The task is to find the strain along [0001] under uniaxial stress at which NaLiBrCl (R3m) has a band gap of 5.626 eV, within 0.006 eV, using HSE06@PBE calculations in GPAW 26.7.0. The atoms sit where a prior relaxation with PBE placed them. The calculations can only be run at a fixed set of settings: -2.25, -1.5, -0.75 and 0 %.

To begin with, a calculation at -2.25 % yields 5.710 eV.

With the first run at a limit of the range and its value too high, the remaining candidates all lie on one side. Trying -0.75 % next gives 5.628 eV.

This lands close enough to the target of 5.626 eV, and the search stops there.